# A target ionisation energy among films with (100) faces that contain nitrogen

I searched 13 films with (100) faces that contain nitrogen for an ionisation energy of 5.50 eV, allowing 0.10 eV either way, calculating one candidate at a time with PBEsol in VASP. Earlier calculations give the mean nearest-neighbour distance for all candidates. I list them below.

```
candidate       crystal structure    film  mean nearest-neighbour distance (Å)
NaNO2(100)                   Imm2   8.9 Å                                 1.55
Y2Sc3N5(100)                 C2/m   9.5 Å                                 2.14
AlGa4N5(100)                  I-4  14.1 Å                                 1.89
Li2CN2(100)                I4/mmm   5.5 Å                                 1.54
B3P2N(100)                   Imm2   7.5 Å                                 1.66
Si2CN4(100)                  Aea2  11.0 Å                                 1.48
RuAsN(100)                 Pmn2_1   5.7 Å                                 1.91
RbC2N3(100)                  Pbcm   8.6 Å                                 1.49
YScInN3(100)                 C2/m   9.8 Å                                 2.15
GaInN2(100)                Pmn2_1   8.4 Å                                 1.95
Sc3AlN4(100)               I4/mmm   4.4 Å                                 2.05
YSc3In2N6(100)               C2/m   9.8 Å                                 2.15
Sc2AlN3(100)                 C2/m  13.8 Å                                 2.07
```

For films with (100) faces that contain nitrogen, the earlier data suggest a pattern: the mean nearest-neighbour distance and the ionisation energy mostly move in opposite directions. So when I needed a lower ionisation energy, I looked at candidates with a larger mean nearest-neighbour distance.

1. First I calculated B3P2N(100) and got 5.63 eV.
2. That is too high, so I moved to a crystal with a larger mean nearest-neighbour distance: AlGa4N5(100), at 1.89 Å. It gave 5.81 eV.
3. With AlGa4N5(100) the value moved away from the target, which the rule of thumb did not predict. The mean nearest-neighbour distance is not the whole story, and I continued. Since the result was too high, the next candidate needed a larger mean nearest-neighbour distance. I chose GaInN2(100), with 1.95 Å, and got 5.51 eV.

With this result within the tolerance, the search is over after three runs, and this is the crystal I was after.